Crystals of four elements screened by electronic permittivity

Calculations with PBEsol in VASP 6.6.1 are used to find which of 9 crystals of four elements has an electronic permittivity of 3.01. Candidates are taken one by one, and a deviation of up to 0.07 is accepted.

The table below gives the band gap of every candidate, taken from earlier calculations.

<table>
<tr><th>candidate</th><th>structure</th><th>band gap (eV)</th></tr>
<tr><td>KNa2LiO2</td><td>I4mm</td><td>1.7</td></tr>
<tr><td>LaYSi2O7</td><td>C2</td><td>4.8</td></tr>
<tr><td>YScP2O8</td><td>I-4m2</td><td>4.3</td></tr>
<tr><td>Li2YInO4</td><td>I-4m2</td><td>2.6</td></tr>
<tr><td>Ca2HfGeO6</td><td>Fm-3m</td><td>4.5</td></tr>
<tr><td>KNaGeF6</td><td>F-43m</td><td>6.0</td></tr>
<tr><td>AlGa2AsP2</td><td>Cm</td><td>1.4</td></tr>
<tr><td>AlInB2O6</td><td>R-3</td><td>4.0</td></tr>
<tr><td>Zn2GaIn3O8</td><td>R-3m</td><td>1.4</td></tr>
</table>

For crystals of four elements, earlier results show that the electronic permittivity is mostly lower where the band gap is larger. This helps in choosing which candidate to try. The first calculation, for Ca2HfGeO6, gives 4.30. That is too high, so the next candidate has a larger band gap: KNaGeF6, with 6.0 eV. It gives 1.90. A straight line through the last two results reaches the target at a band gap near 5.3 eV. Next is LaYSi2O7, closest at 4.8 eV, which gives 3.37. No match was found. Judging by the results so far and the rule behind the search, the band gap of the wanted crystal should lie between 4.8 eV and 6.0 eV. No candidate left to try has a band gap in that interval. The closest was LaYSi2O7, at 3.37.